At what biaxial strain in the (001) plane does the in-plane stress of FeNi (P4/mmm) reach 3.43 GPa, within 0.40 GPa? Calculations with PET-OMat-S in UPET answer the question. The calculations could be run only at -2, -1, +1 and +2 %.

At −2 %, the first calculation yields −5.09 GPa. The value stands too low at this point. Because more stretching needs more tensile stress, the right move is clear. The search goes to +1 %. There it finds 1.97 GPa. By a linear estimate, the target lies near +1.6 %. The next run uses the closest setting, +2 %. It returns 3.70 GPa. That counts as a match for 3.43 GPa. The search stops after three runs.